Among 11 films with (010) faces that contain fluorine, we want one whose electron affinity is 1.0 eV, within 0.1 eV. The electron affinity is calculated for each candidate in turn, with PBE in VASP 6.6.1. The band gap for each candidate is already known from earlier calculations:

```
candidate      crystal structure                    film  band gap (eV)
PbF2(010)                   Pnma                   7.8 Å           4.39
CaF2(010)                 Pmc2_1                  12.5 Å           5.72
Ca2BrF3(010)                   –  8 Å, Br at the surface           2.41
Al4As3F3(010)                 Cm                   5.9 Å           1.15
MgZnF4(010)                 Cmmm                  13.5 Å           3.92
Cs4RbF5(010)                C2/m                   4.3 Å           4.39
Ca2HF3(010)                    –   8 Å, H at the surface           3.22
Na3Ag2F5(010)               Immm                   9.7 Å           1.43
Ca2ClF3(010)                   –  8 Å, Cl at the surface           3.46
BaF2(010)                   Pnma                   8.2 Å           5.80
LiCoF4(010)               P2_1/c                   4.8 Å           0.31
```

For films with (010) faces that contain fluorine, earlier results point to a trend: as the band gap goes up, the electron affinity mostly goes down. So a larger band gap suggests a smaller electron affinity, and we pick accordingly.

The first candidate is Ca2BrF3(010), and its electron affinity comes out at 3.5 eV. The result is above target, so a larger band gap is called for. PbF2(010) has 4.39 eV and comes out at 2.3 eV. Too high. Next is CaF2(010), whose band gap is larger at 5.72 eV, and it gives 2.2 eV. Since the value is too high, we try BaF2(010), which has a larger band gap of 5.80 eV. Result: 1.0 eV. This is the crystal we were looking for, so the search stops after four runs.